This exercise finds the share of N replaced by C giving Mn3CuN (Pm-3m) a density of states near the Fermi level of 1.00 states/eV per atom, within 0.01 states/eV per atom. All runs are PBE calculations in FLEUR. All structures had been relaxed beforehand with PBEsol. The choice of settings is limited to 0, 33.3, 66.7 and 100 %.

The search begins at 100 %, with a result of 0.89 states/eV per atom. The first result, taken at an end of the range, was too low. This leaves only one direction open. Running with 66.7 % gives 0.96 states/eV per atom. A straight line through the last two points hits the target at about 48 %. At 33.3 %, the closest available, we obtain 1.02 states/eV per atom. The target of 1.00 states/eV per atom falls between the results for 33.3 % and 66.7 %. These are neighbouring settings, and no setting between them is available. Neither result is close enough. The nearest is 33.3 %, with 1.02 states/eV per atom, and a straight line between the two results reaches the target at roughly 44 %.